The aim is the biaxial strain in the (0001) plane that brings the band gap of TiCd2SnO6 (R3) to 3.58 eV, within 0.01 eV. Calculations with HSE06 in VASP answer this. The structures had been relaxed with r2SCAN before these calculations. Runs exist for -1, 0, +1 and +2 % and for no other setting.

We start at 0 %, which gives 3.77 eV.

The result is above the target. To find the direction, a second run is made at +2 %, which gives 3.58 eV. The result matches the target of 3.58 eV within tolerance, and no further runs are needed.